This search looks for the biaxial strain in the (100) plane at which Si2Ge2Sn (Cm) reaches a volume per atom of 23.58 Å³, within 0.04 Å³. I ran the calculations with MACE-MPA-0 in MACE 0.3.16. Calculations can be carried out at -3, -2, -1 and 0 % and at no other setting.

I started at 0 % and obtained 24.13 Å³. The value so far is too high. Since stretching a crystal usually gives it more volume, I moved to -1 %, which gave 23.85 Å³.

A straight line through the last two runs reaches the target at about -2.0 %. The nearest available setting is -2 %, which gave 23.58 Å³. The result lies within the tolerance of the target, so no further runs are needed.